The question here is which thickness of a film with (11-20) faces brings the ionisation energy of NaSnN (P6_3mc) to 2.960 eV within 0.030 eV, and we address it with PBEsol in GPAW 26.7.0. Because the runs could be performed only at 5, 6.6, 8.3 and 10 Å, the search for the wanted value is restricted to these settings.

Starting at 6.6 Å, the calculation returns 3.435 eV.

This is too high, and a single run does not show which way to go, so a second run is made at 5 Å. It gives 2.978 eV.

The result falls within the tolerance, which ends the search after two runs.